### Determination of the biaxial strain in the (001) plane at which Sc5AlInN7 (Cm) reaches a specified mean nearest-neighbour distance

The question addressed here is what biaxial strain in the (001) plane gives Sc5AlInN7 (Cm) a mean nearest-neighbour distance of 2.179 Å, within 0.002 Å. It is answered by a sequence of PBEsol calculations in VASP 6.6.1. Calculations are available only at the following settings: -2.4, -1.6, -0.8 and 0 %.

The search begins at -2.4 %, where the result is 2.143 Å. So far the result is too low. It is known that stretching a crystal usually moves its atoms apart. The search therefore moves to -1.6 %, which yields 2.156 Å.

A straight line through the last two runs reaches the target at about -0.18 %. The nearest available setting is 0 %, which gives 2.178 Å. The result is within the tolerance, so no further run is needed. In total, three runs were made.